We have 8 crystals of three elements. We look for one with a Young's modulus of 69 GPa, within 6 GPa. Each candidate is calculated separately with SevenNet-l3i5, using SevenNet 0.13.0. The table lists the mean nearest-neighbour distance for each candidate. These values come from earlier calculations.

```
candidate	mean nearest-neighbour distance (Å)
TiVC2 (Fd-3m)	2.1124
FeBiCl (Pmn2_1)	2.4259
Lu2YF9 (P-3m1)	2.2197
Sn2SeS3 (R-3m)	2.6299
Al2SbAs (P-4m2)	2.5716
ScIn3N4 (P3m1)	2.1546
Ni3CuSn2 (P6/mmm)	2.5909
HfMnO3 (R3c)	2.0682
```

To choose, we look at earlier results for crystals of three elements. There, a lower Young's modulus mostly goes with a larger mean nearest-neighbour distance.

For ScIn3N4, the first candidate, we get 123 GPa. Too high. We move to a larger mean nearest-neighbour distance and choose FeBiCl (2.4259 Å). This gives 36 GPa. The value is below the target. The next candidate should have a smaller mean nearest-neighbour distance. We take Lu2YF9, whose mean nearest-neighbour distance is 2.2197 Å. The result is 115 GPa. Summary of the search. Lower bound on the mean nearest-neighbour distance: 2.2197 Å. Upper bound: 2.4259 Å. Both bounds follow from the results so far and the search rule. Untried candidates in this range: none. Closest result: FeBiCl, with 36 GPa.